Strain along [0001] under uniaxial stress as a control on the transverse strain of Ge3Sn (R3m)

The aim here is to find the strain along [0001] under uniaxial stress at which Ge3Sn (R3m) attains a transverse strain of -0.38 %, to within 0.04 %. The transverse strain is computed with PBEsol in GPAW 26.7.0. Calculations are available only at the following settings: -2, -1, +1 and +2 %.

Starting at -2 %, the result is 0.42 %. The current value is too high, and the physics offers a clear guide here: a crystal that is stretched in one direction usually shrinks across it. Following this, the search turns to -1 %, where the value is 0.20 %.

The last two runs, joined by a straight line, point to roughly +1.6 %. At +2 %, the closest setting available, the value is -0.37 %. That result is close enough to the target, so no further runs are needed. In total the search took three runs.